Control of the in-plane stress of BN (P6_3/mmc) through the biaxial strain in the (0001) plane

The aim was an in-plane stress of −28.059 GPa for BN (P6_3/mmc), within 3.000 GPa, by varying the biaxial strain in the (0001) plane. Calculations used rev-vdW-DF2 in Quantum ESPRESSO. Only -2.4, -1.2, +1.2 and +2.4 % are available as settings for the runs.

Starting at +1.2 %, we obtain 12.140 GPa. The current result is too high. Because more stretching needs more tensile stress, the search moved to −1.2 %, which gave −13.687 GPa. The linear estimate is −2.5 %. The nearest setting we can use is −2.4 %. It gives −29.099 GPa. The search stops here, since the result matches −28.059 GPa within the tolerance.